Among 11 crystals of space group Imm2, I looked for one with a density of states near the Fermi level of 0.44 states/eV per atom (within 0.02 states/eV per atom), calculating the candidates one after another with PBEsol in SIESTA. For each candidate, the volume per atom is known from previous calculations and is shown below.

| candidate | volume per atom (Å³) |
|---|---|
| HfVP2 | 15.380 |
| NbCd2C2 | 18.568 |
| Ge9Sn | 24.559 |
| VCrP2 | 12.476 |
| SrZn2Si2 | 18.726 |
| CaZn2Si2 | 17.589 |
| BaZn2Si2 | 19.907 |
| Cd2ReC2 | 18.498 |
| Si3GeC2 | 13.130 |
| Si3GeSn2 | 25.125 |
| NiSi2P3 | 17.270 |

For crystals of space group Imm2, earlier results show that the density of states near the Fermi level is mostly lower where the volume per atom is larger, so the search follows that trend.

The first candidate is NbCd2C2, and its density of states near the Fermi level comes out at 0.50 states/eV per atom. Being too high, this calls for a candidate with a volume per atom that is larger. BaZn2Si2, at 19.907 Å³, gives 0.24 states/eV per atom. Following a linear estimate based on the last two results, a volume per atom near 18.877 Å³ should hit the target. Among the candidates left, SrZn2Si2 (18.726 Å³) is nearest and gives 0.24 states/eV per atom. Going by the results so far and the rule that guided the search, the crystal we want should have a volume per atom somewhere between 18.568 Å³ and 18.726 Å³, but none of the candidates still untried falls in that range. The closest result came from NbCd2C2, at 0.50 states/eV per atom, so this is where the search ends after three runs.